Lattice parameter a of TiTaSi3Ge (C2) as a function of pressure

For TiTaSi3Ge (C2), the pressure is sought at which the lattice parameter a equals 4.8402 Å, with a tolerance of 0.0030 Å. The values are obtained from calculations with PBE in CP2K 2026.2. Only the settings 0, 1.5, 3, 4.5 and 6 GPa are accessible to calculation.

A first calculation is carried out at 0 GPa and returns 4.8735 Å. It is known that pressure usually shortens the lattice parameters. As the value at this stage is too high, the search proceeds to 3 GPa, which gives 4.8420 Å. This agrees with the target within the tolerance, so no further calculation is required.